Candidates from crystals that contain titanium for a given density

Using MACE 0.3.16 with MACE-MPA-0, candidates among 12 crystals that contain titanium are calculated one by one until one has a density of 7.7 g/cm³, within 0.1 g/cm³. Listed below is the mean atomic mass of every candidate, known in advance.

| candidate | structure | mean atomic mass (u) |
|---|---|---|
| Ti4Co7Ge6 | Im-3m | 61 |
| Ti3NbN4 | Pmmm | 37 |
| TiNiSi4 | Amm2 | 36 |
| BaSrTi2O6 | Pm | 42 |
| NaTiS2 | R-3m | 34 |
| Hf2TiGeO8 | P-4m2 | 50 |
| Ti4TeO7 | Pmm2 | 36 |
| ZrTi2NbO8 | I-4m2 | 34 |
| TiMoC | R3m | 52 |
| Ca3Ti2SnO9 | P4/mmm | 32 |
| Ti2CoO4 | spinel | 31 |
| TiSnS2O2 | Cmmm | 44 |

Earlier results for crystals that contain titanium show that those with a higher mean atomic mass mostly have a higher density. This guides the choice.

Run 1 is TiMoC. Result: 6.9 g/cm³.

The result is below target. Next comes Ti4Co7Ge6, whose mean atomic mass is higher at 61 u, and it gives 7.7 g/cm³.

Close enough to 7.7 g/cm³, so this crystal is the answer. Stopped after two runs.